I search 12 crystals that contain sulfur for a minimum direct gap of 1.638 eV, within 0.070 eV. Each candidate gets its own LDA calculation in FLEUR. Before these calculations, r2SCAN serves to relax the crystal structures. For each candidate, the mean atomic mass is already known. The table gives it.

```
candidate   structure  mean atomic mass (u)
InTlS2         I4/mcm                  95.8
SnSeS              Cc                  76.6
Pb4Se3S         P-6m2                 137.2
BeAg2SnS4         I-4                  59.0
BeCd3S4         I-42m                  59.3
Zn2SeS           P3m1                  60.4
CuBS2           I-42d                  34.6
Mg3CdTeS3        P3m1                  51.1
PtS          P4_2/mmc                 113.6
MgS          wurtzite                  28.2
Pb2SeS           R-3m                 131.4
Al2Au2SeS3         C2                  77.9
```

Among crystals that contain sulfur, a higher mean atomic mass mostly goes with a smaller minimum direct gap, according to earlier results. That guides which candidate I try.

I start with MgS, which gives 3.205 eV. The value is too high. Next is InTlS2, with a higher mean atomic mass of 95.8 u, and it gives 0.724 eV. The linear estimate from the last two results points to a mean atomic mass of about 70.9 u. SnSeS is nearest among those left, with 76.6 u, and comes out at 1.349 eV. Going by a straight line through the last two results, the target lies near a mean atomic mass of 67.7 u. The closest remaining candidate is Zn2SeS, at 60.4 u, which gives 1.289 eV. Zn2SeS breaks the rule of thumb and lands further from the target. The mean atomic mass is only part of it. Since the result lies below the target, I pick Mg3CdTeS3, whose mean atomic mass is lower at 51.1 u. It gives 0.780 eV. Mg3CdTeS3 goes the wrong way, contrary to the rule of thumb. The mean atomic mass alone does not decide the result. Since the result lies below the target, I pick CuBS2, whose mean atomic mass is lower at 34.6 u. It gives 1.633 eV. This meets the target 1.638 eV within the tolerance, and the search ends with this crystal.